This section searches 11 crystals of two elements for one with a minimum direct gap of 3.65 eV within 0.10 eV. Each candidate's minimum direct gap is calculated in turn with r2SCAN+D3(BJ), using GPAW 26.7.0. Prior to these calculations, all structures had been relaxed using r2SCAN.

For each candidate, the mean atomic mass is available in advance, as follows.

```
candidate	structure	mean atomic mass (u)
CsH	CsCl type	67
Cs2S3	Cmc2_1	72
MgH2	rutile	9
BCl3	P6_3/m	29
SiC	P6_3mc	20
GeO2	I-42d	35
AlSb	wurtzite	74
MgSe	wurtzite	52
SiO2	P6_222	20
AlAs	P4_2/mnm	51
Ga2O3	R-3c	37
```

Previous results show a tendency, within crystals of two elements, for a higher mean atomic mass to go with a smaller minimum direct gap. This informs the order in which candidates are examined.

The search starts with MgSe, which gives 3.38 eV.

Since the result is below the target, AlAs is chosen next for its lower mean atomic mass of 51 u. Its result is 1.99 eV.

AlAs does not follow the expected trend: its result is further from the target. The mean atomic mass alone is therefore not a reliable guide, and the search carries on. Since the result is below the target, BCl3 is chosen next for its lower mean atomic mass of 29 u. Its result is 2.03 eV.

The result lies below the target. The next choice, MgH2, has a lower mean atomic mass of 9 u and gives 5.29 eV.

Since the result is above the target, SiC is chosen next for its higher mean atomic mass of 20 u. Its result is 3.58 eV.

That matches the target of 3.65 eV to within tolerance, so this crystal is the one sought, found after five runs.